We want the biaxial strain in the (001) plane that brings the density of Si2GeSn3N8 (Pm) to 5.60 g/cm³, give or take 0.01 g/cm³. Calculations with PBEsol, run in VASP, are used to find it. We can run at -3.6, -2.4, -1.2 and 0 % and at no other settings.

At 0 % the calculation returns 5.37 g/cm³. Current result too low. Physically, stretching a crystal usually lowers its density. That points towards −2.4 %, which returns 5.52 g/cm³. A straight line through the last two runs reaches the target at about −3.7 %. The nearest setting available is −3.6 %, which gives 5.60 g/cm³. This meets the target of 5.60 g/cm³ to within the tolerance, and the search ends.